Calculations with MS-PBEl in VASP 6.6.1 are used to find the biaxial strain in the (100) plane that brings the volume per atom of InSb (Cmcm) to 27.47 Å³ within 0.07 Å³. Only the following settings can be evaluated: -1, 0, +1 and +2 %.

An initial run is made at 0 % and gives 27.94 Å³.

At this stage the result is too high. It is known that stretching a crystal usually gives it more volume. The search therefore moves to −1 %, where the value is 27.50 Å³.

The result agrees with the target of 27.47 Å³ within the tolerance, so no further runs are needed.